The search looks among 10 films with (0001) faces for one with an ionisation energy of 6.239 eV ± 0.060 eV. Candidates are calculated one by one with PBE+D3(BJ) in CP2K. All calculations used structures relaxed beforehand with PBEsol. Earlier calculations already provide the band gap for each candidate. These values are:

```
candidate,crystal structure,film,band gap (eV)
Al2O3(0001),R-3c,8.7 Å,4.921
GeSn(0001),R-3m,"7.1 Å, H-capped",0.236
In2S3(0001),R-3c,5.9 Å,1.387
Lu2O3(0001),P-3m1,17.2 Å,3.779
GaInO3(0001),R-3,14.1 Å,1.778
SiO2(0001),P3_221,7.3 Å,3.616
Ga2O3(0001),R-3c,4.5 Å,2.450
Ga3NO3(0001),P6_3/m,7.8 Å,0.763
Si3N4(0001),P6_3/m,7.3 Å,1.948
AlInTe3(0001),R-3,19.5 Å,0.189
```

For films with (0001) faces, earlier results indicate that the ionisation energy is mostly higher where the band gap is larger. The choice of candidates follows this trend.

The search begins with SiO2(0001), which gives 8.551 eV. The result exceeds the target. Moving to a smaller band gap, we take AlInTe3(0001) (0.189 eV), which gives 5.266 eV. Linear estimate from the last two results: a band gap of about 1.204 eV. Nearest remaining candidate: In2S3(0001) (1.387 eV). Result: 5.992 eV. Joining the last two results by a straight line gives a band gap of roughly 1.795 eV. Among those left, GaInO3(0001) is nearest at 1.778 eV. It yields 6.253 eV. This crystal fits the requirement within the tolerance, which completes the search after four runs.